Looking among 13 crystals that contain tungsten for a density of 12.7 g/cm³ within 0.3 g/cm³. Density is calculated for one candidate at a time, with PBE in CP2K 2026.2. Candidates and their known mean atomic mass:

| candidate | structure | mean atomic mass (u) |
|---|---|---|
| CrW7 | C2/m | 167 |
| AlW2Mo | Imm2 | 123 |
| ZrWO5 | I4mm | 51 |
| TiWN2 | Pmm2 | 65 |
| Ti2W | I4/mmm | 93 |
| Cs2TiWI6 | P-3m1 | 126 |
| WAs | wurtzite | 129 |
| TiW | Cmmm | 116 |
| CrWN | P4/nmm | 83 |
| Hf2W3Si10 | C2/m | 79 |
| NbWMo2Ge8 | Pmmm | 87 |
| Al3Ru2W3 | Pmm2 | 104 |
| Ba2NiWO6 | Fm-3m | 61 |

Among crystals that contain tungsten, a higher mean atomic mass has mostly gone with a higher density in earlier results. The choice follows this.

1. The first candidate, Al3Ru2W3, gives 11.6 g/cm³.
2. That is too low, so the next candidate has a higher mean atomic mass: TiW, with 116 u. It gives 11.9 g/cm³.
3. The result is too low, so AlW2Mo follows, its mean atomic mass higher at 123 u. Result 13.0 g/cm³.

It is within tolerance, so this is the crystal sought.